The question is at which biaxial strain in the (001) plane the density of Ta3NbWMo3 (Cmm2) comes to 14.026 g/cm³, within 0.010 g/cm³. It was answered by calculations with AM05 using VASP. Runs are restricted to the settings -0.5, 0, +0.5 and +1 %.

Initially, a value of 14.163 g/cm³ was obtained at -0.5 %. Because stretching a crystal usually lowers its density, a value that is too high indicates on which side the next setting should lie. Accordingly, +0.5 % was tried, with a result of 14.025 g/cm³. This lies within the tolerance, and the search was ended after two runs.